Target: a density of 3.016 g/cm³ for Al2AsP (P-4m2), within 0.006 g/cm³. Variable: biaxial strain in the (001) plane. Method: LDA in CP2K 2026.2. The set of possible settings is fixed. It consists of 0, +1.5, +3 and +4.5 %.

The first run is at 0 %. It gives 3.141 g/cm³.

Because stretching a crystal usually lowers its density and the current value is too high, the next setting to try is +3 %. This yields 3.054 g/cm³.

The last two runs define a straight line. It hits the target near +4.3 %. The run at +4.5 %, the nearest setting, gives 3.018 g/cm³.

The result is close enough to the target 3.016 g/cm³. No further run is needed.